# Tuning the volume per atom of Sr4RhSbO8 (C2/m) by strain along [010] under uniaxial stress

Question: at which strain along [010] under uniaxial stress does the volume per atom of Sr4RhSbO8 (C2/m) come to 14.28 Å³, within 0.01 Å³? I answer it with PBEsol calculations in the unnamed plane-wave code. I can only run the calculation at 0, +0.75, +1.5 and +2.25 %.

Starting point +0.75 %. Result: 14.16 Å³. I need to correct a value that is too low. Given that stretching a crystal usually gives it more volume, the setting to try is +2.25 %. It yields 14.28 Å³. That is within the tolerance, so I stop here.